We searched 9 crystals of the CdI2 type for one with a Fermi velocity of 6.31 ×10⁵ m/s, to within 0.40 ×10⁵ m/s. Candidates were calculated one after the other with PBEsol in VASP 6.6.1.

Earlier calculations give the mean nearest-neighbour distance of every candidate. These values are collected in the table below.

```
candidate  mean nearest-neighbour distance (Å)
VCo2                                     2.464
MnCo2                                    2.400
Ru2Mo                                    2.586
Ag2Au                                    2.854
CoNi2                                    2.439
TaMo2                                    2.735
Al2Ga                                    2.848
CaSi2                                    2.589
Ta2N                                     2.160
```

For crystals of the CdI2 type, earlier results indicate that the Fermi velocity is mostly higher where the mean nearest-neighbour distance is larger. The choice of candidates follows this trend.

The search begins with MnCo2. Its Fermi velocity is 2.87 ×10⁵ m/s.

The result falls short of the target, which points to a crystal with a larger mean nearest-neighbour distance. For Ru2Mo, with 2.586 Å, the value is 3.90 ×10⁵ m/s.

This is below the target, so we turned to TaMo2, whose mean nearest-neighbour distance of 2.735 Å is larger. Its result is 7.63 ×10⁵ m/s.

The value lies above the target. A crystal with a smaller mean nearest-neighbour distance is therefore next: CaSi2, whose mean nearest-neighbour distance is 2.589 Å. It gives 6.48 ×10⁵ m/s.

The target of 6.31 ×10⁵ m/s is met by CaSi2, with 6.48 ×10⁵ m/s. The search needed four runs.